Finding the thickness of a film with (110) faces that gives ZrSi (Cmcm) a chosen mean nearest-neighbour distance

The mean nearest-neighbour distance of ZrSi (Cmcm) is to be brought to 2.5438 Å, within 0.0008 Å, by varying the thickness of a film with (110) faces. Each run is a PBEsol calculation in Quantum ESPRESSO. Only the settings 3.5, 7, 10.5 and 13.9 Å are available for runs.

Starting at 10.5 Å, the result is 2.5542 Å. The result exceeds the target. A second run, at 7 Å, shows the direction and gives 2.5527 Å.

The step helped but did not reach the target. A run further on, at 3.5 Å, yields 2.5441 Å. That is within the tolerance. The search stops here, after three runs.